### Finding a crystal with a wanted work function among films that contain gallium

Using LDA in GPAW 26.7.0, we calculate the work function of 9 films that contain gallium one at a time until we find one at 4.4 eV, within 0.1 eV.

Previous calculations supply the mean nearest-neighbour distance of each candidate. They are summarised in the following table.

| candidate | crystal structure | film | mean nearest-neighbour distance (Å) |
|---|---|---|---|
| BeGaAgS3(100) | P-1 | 4.9 Å | 2.1768 |
| GaInSb2(11-20) | R3m | 6.6 Å | 2.6628 |
| Ga3Ru(100) | P4_2/mnm | 16.0 Å | 2.4265 |
| Ga2GeTe(11-20) | R3m | 6.2 Å | 2.5045 |
| MnCrGa2(110) | Heusler | 8.2 Å | 2.5149 |
| YMgGa(10-10) | P-62m | 6.2 Å | 2.7689 |
| LaGa3Pd(100) | I-4m2 | 6.3 Å | 2.6044 |
| TiNbGa2(110) | Pmmm | 11.4 Å | 2.7139 |
| LiMg2Ga(110) | Heusler | 9.2 Å | 2.8085 |

For films that contain gallium, previous results suggest that the mean nearest-neighbour distance and the work function tend to move in opposite directions: a larger mean nearest-neighbour distance mostly means a smaller work function. The search makes use of this.

We started with LaGa3Pd(100), which gives 3.9 eV. The target lies higher, so we went to a crystal with a smaller mean nearest-neighbour distance: Ga3Ru(100), at 2.4265 Å, which gives 4.4 eV. This crystal is the one we were looking for, so the search stops here.